**Setting the maximum atomic spin moment of VFeC (P3m1) by adjusting the pressure**

The maximum atomic spin moment of VFeC (P3m1) should come to 0.62 μB, within 0.01 μB. Runs with PBEsol in GPAW 26.7.0 search for the pressure that gives it. The only available settings are 0, 2, 4 and 8 GPa.

At 0 GPa, the first run gives 0.75 μB.
Because the first run already sits at the end of the available range and its result is too high, the search continues on the one remaining side with 2 GPa, which yields 0.71 μB.
From the last two runs, a straight line points to about 6.5 GPa. Running at the nearest setting, 8 GPa, gives 0.62 μB.
With this result inside the tolerance, the search is complete.